The question was at which pressure the volume per atom of BaHfO2F2 (R3m) reaches 14.599 Å³, within 0.030 Å³. We answered it with PBE calculations in Quantum ESPRESSO. The possible settings were 0, 1.5, 3 and 4.5 GPa, and runs were restricted to these.

The search began at 0 GPa. The result was 14.979 Å³. Because pressure lowers the volume per atom and the last result was too high, the next setting followed directly: 1.5 GPa. Its run gave 14.786 Å³. A linear estimate from the last two runs gave about 3.0 GPa. At 3 GPa, the nearest available setting, the result was 14.606 Å³. This was within the tolerance, so the search ended after three runs.

Below, the runs described so far are listed in the order they were carried out.

| pressure (GPa) | volume per atom (Å³) |
|---|---|
| 0 | 14.979 |
| 1.5 | 14.786 |
| 3 | 14.606 |